### A hunt through crystals that contain tungsten for a given density

There are 11 crystals that contain tungsten to choose from. We want one with a density of 5.84 g/cm³, give or take 0.40 g/cm³. Each candidate is calculated in turn with LDA in GPAW.

Here are the candidates with their mean atomic mass, which is already known.

```
candidate  structure  mean atomic mass (u)
WTeS           P-3m1                 114.5
GaWBiO6         P312                  62.1
WAs2          P6_222                 111.2
FeW3            R-3m                 151.8
WC         rock salt                  97.9
W2N             R-3m                 127.2
WMoTe4         P-6m2                 131.7
Al5W            R-3c                  53.1
WGe2          I4/mmm                 109.7
W2Si3Ge         Aem2                  87.4
TiRuWC        P6_3mc                  86.2
```

Earlier results give a useful hint, at least for crystals that contain tungsten. The mean atomic masses and densities mostly move together. So a candidate with a higher mean atomic mass likely has a higher density. The search begins with WTeS. The calculation gives 9.34 g/cm³. The result is above the target. We turn to a crystal with a lower mean atomic mass: TiRuWC, at 86.2 u. Its result is 11.76 g/cm³. The rule of thumb fails for TiRuWC. Its result lies further off. Clearly the mean atomic mass is not the only factor, so the search goes on. To bring the value down, we need a lower mean atomic mass. Al5W has 53.1 u and gives 5.94 g/cm³. This is the crystal the search was looking for.